The aim is to find, among 13 crystals that contain gallium, one with a band gap of 0.83 eV within 0.10 eV. Candidates are calculated one after the other with AM05 in VASP 6.6.1. Earlier calculations give the mean nearest-neighbour distance for every candidate, as shown in the following table.

| candidate | structure | mean nearest-neighbour distance (Å) |
|---|---|---|
| AlGa4N5 | I-4m2 | 1.93 |
| MgAlGaSe4 | I-4 | 2.43 |
| Ga2TeS | P4/mmm | 2.77 |
| Ga3Cu2 | P-3m1 | 2.47 |
| Ga3AlAs4 | P-43m | 2.46 |
| NbGaPb2O6 | P4/mmm | 2.11 |
| GaPt7 | Fm-3m | 2.75 |
| Nb2GaC | P6_3/mmc | 2.33 |
| ZnGa2S4 | I-4 | 2.29 |
| GaBAs2 | R3m | 2.17 |
| AlGaO3 | Cm | 1.83 |
| AlGaIn2N4 | Cm | 1.96 |
| GaN | P6_3/mmc | 1.90 |

Earlier results for crystals that contain gallium show that those with a larger mean nearest-neighbour distance mostly have a smaller band gap. This trend guides the choice of candidates.

The first candidate is Ga2TeS, with a band gap of 0.00 eV.

The result falls short of the target. The next candidate therefore has a smaller mean nearest-neighbour distance: Ga3Cu2 (2.47 Å), which gives 0.00 eV.

This is too low, so a crystal with a smaller mean nearest-neighbour distance is next: ZnGa2S4, with a mean nearest-neighbour distance of 2.29 Å. It gives 2.42 eV.

Joining the last two results by a straight line gives about 2.41 Å as the mean nearest-neighbour distance for the target. MgAlGaSe4, with 2.43 Å, is nearest among those left and gives 2.31 eV.

The value is too high, so we turn to Ga3AlAs4, whose mean nearest-neighbour distance is larger at 2.46 Å. Its result is 0.77 eV.

This crystal satisfies the tolerance and is the one looked for, and the search concludes after five runs.